Finding the biaxial strain in the (001) plane at which K2SeBr6 (Fm-3m) reaches a chosen in-plane stress

For K2SeBr6 (Fm-3m), we look for the biaxial strain in the (001) plane that brings the in-plane stress to 0.18 GPa, allowing a tolerance of 0.02 GPa. Each run is a calculation with PET-OMAD-S in UPET. It is worth stating the constraint explicitly: the only settings available for runs are -1, -0.5, +0.5 and +1 %.

At +0.5 %, the starting point, the result is 0.09 GPa. The value so far is too low. Since more stretching needs more tensile stress, the next setting should lie on the side this indicates, and so we take +1 %, which gives 0.17 GPa. That meets the tolerance, and we can stop after two runs.